Search over share of Se replaced by Te for the target band gap of Ga2SeS (single layer)

This search looks for the share of Se replaced by Te at which the band gap of Ga2SeS (single layer) comes to 2.62 eV, within 0.07 eV, using MS2 in GPAW. All calculations use structures relaxed beforehand with LDA. The search is limited to the settings 0, 25, 50, 75 and 100 %.

The first run, at 100 %, gives 1.31 eV.

Because the first run already sits at an extreme setting and its value is too low, the search can only move in one direction. The next run takes 50 % and yields 1.72 eV.

Continuing in the same direction, we run at 0 %, which returns 2.66 eV.

This lies within the tolerance of the target, so the search ends here.